The 10 candidates are crystals of three elements, and the aim is a minimum direct gap of 5.724 eV within 0.200 eV. Calculations use HSE06@PBE in GPAW 26.7.0, one candidate per run. Relaxation of the structures was done earlier, with PBEsol, a different method.

Each candidate's mean atomic mass is known from the start. The values are as follows.

| candidate | mean atomic mass (u) |
|---|---|
| InBiS3 (P2_1/m) | 84 |
| ZrCdN2 (R-3m) | 58 |
| Ge2CO6 (C222) | 28 |
| Os4Si3Ge (R3) | 115 |
| InAsO4 (P3_121) | 42 |
| Al3GaO6 (R3) | 25 |
| Li5TaO5 (C2/m) | 27 |
| ZnCd3S4 (Cmmm) | 66 |
| LiTaSe2 (P6_3/mmc) | 86 |
| SrHfO3 (Amm2) | 63 |

The choice was guided by earlier results for crystals of three elements: where the mean atomic mass is higher, the minimum direct gap is mostly smaller.

The first candidate is InBiS3, with a minimum direct gap of 2.241 eV. The value lies below the target. A lower mean atomic mass is therefore sought, and InAsO4, at 42 u, gives 4.303 eV. Below target, so the next candidate has a lower mean atomic mass: Al3GaO6 at 25 u, giving 6.761 eV. Linear estimate: a mean atomic mass of about 32 u. Nearest remaining candidate: Ge2CO6, at 28 u. Result: 5.491 eV. To bring the result up, Li5TaO5 is calculated next, with a lower mean atomic mass of 27 u. It gives 5.783 eV. This crystal is the one sought, and the search ends.